**Matching a required band gap within a set of crystals that contain gallium**

Calculations with PBEsol in VASP are used to find, among 10 crystals that contain gallium, one whose band gap equals 3.110 eV within 0.100 eV. One candidate is calculated at a time.

Values of mean nearest-neighbour distance from earlier calculations are available for all candidates and are shown here.

\begin{tabular}{lrr}
\hline
candidate & structure & mean nearest-neighbour distance (Å) \\
\hline
ScGa2In3P6 & Cm & 2.43 \\
GaInAu2O4 & C2/m & 2.04 \\
Al4GaSb4As & Cm & 2.59 \\
Lu4ScAl2GaO12 & R3 & 2.00 \\
GaI3O9 & P6\_3 & 1.85 \\
Ca2Ga2HgO6 & R-3m & 1.91 \\
Sc3Ga2InN6 & C2/c & 2.17 \\
AlGaNi6 & P4/mmm & 2.49 \\
La2Ga3In9 & Cm & 2.81 \\
AlGa3Sb4 & Amm2 & 2.65 \\
\hline
\end{tabular}

Among crystals that contain gallium, a larger mean nearest-neighbour distance has mostly gone with a smaller band gap in earlier results, and the search uses this as a guide. The first candidate is AlGaNi6, with a band gap of 0.000 eV. Too low, so the search moves to a smaller mean nearest-neighbour distance. GaI3O9, with 1.85 Å, gives 3.050 eV. This value lies within the tolerance, which identifies the crystal sought. The search stops after two runs.